Which of the films with (010) faces has the wanted electron affinity

Which of 12 films with (010) faces has an electron affinity of 3.1 eV, within 0.1 eV? The electron affinity is calculated for one candidate at a time, with PBE in CP2K 2026.2. Before these calculations, the structures had been relaxed with PBEsol.

For each candidate, earlier calculations provide the band gap. These values are given in the table.

| candidate | crystal structure | film | band gap (eV) |
|---|---|---|---|
| BaSr4O5(010) | Immm | 7.8 Å | 2.18 |
| NaLiH4N2(010) | Fdd2 | 10.5 Å | 2.35 |
| GaInN2(010) | Pmc2_1 | 11.7 Å | 0.58 |
| Cd4Te2SeS(010) | Cm | 11.0 Å | 1.26 |
| SiGe5(010) | Imm2 | 12.0 Å, H-capped | 0.76 |
| SiGe4Sn(010) | Imm2 | 4.1 Å, H-capped | 1.38 |
| Hg2SeS(010) | Cm | 4.3 Å | 1.52 |
| AlBN2(010) | Cm | 4.0 Å | 1.03 |
| Si2Ge3C(010) | Cm | 7.2 Å | 0.19 |
| AlGaB2N4(010) | Cm | 7.1 Å | 2.13 |
| MgCoF4(010) | Cmmm | 6.6 Å | 0.81 |
| Al6Sb3As2P(010) | Cm | 18.7 Å | 0.45 |

Earlier results for films with (010) faces show a trend. Those with a larger band gap mostly have a smaller electron affinity. We use this to guide the choice.

1. First, SiGe5(010) is calculated. The result is 3.7 eV.
2. Since the value is too high, we move to a larger band gap. The candidate is AlBN2(010) (1.03 eV), which gives 3.7 eV.
3. Too high. A crystal with a larger band gap is next. SiGe4Sn(010) has 1.38 eV and gives 3.3 eV.
4. A linear estimate from the last two results gives a band gap of about 1.55 eV. The closest remaining candidate is Hg2SeS(010), at 1.52 eV. It gives 4.0 eV.
5. The result for Hg2SeS(010) moved away from the target, against the rule of thumb. So the band gap is not all that counts. The search goes on. Since the value is too high, we move to a larger band gap. The candidate is AlGaB2N4(010) (2.13 eV), which gives 3.2 eV.

This crystal meets the target. The search took five runs.